Finding the biaxial strain in the (001) plane that gives Sb4Te3Se3 (C2/m) the wanted mean nearest-neighbour distance

This search looks for the biaxial strain in the (001) plane that gives Sb4Te3Se3 (C2/m) a mean nearest-neighbour distance of 2.889 Å, within 0.001 Å. All runs use PET-OMAD-S in UPET. The available settings are -2, -1, 0, +1 and +2 %, and no others can be run.

We start at 0 % and get 2.876 Å. So far the result is too low. The physics helps here: stretching a crystal usually moves its atoms apart. Following that, we go to +2 %, which gives 2.889 Å. The target of 2.889 Å is met within the tolerance, and the search ends here.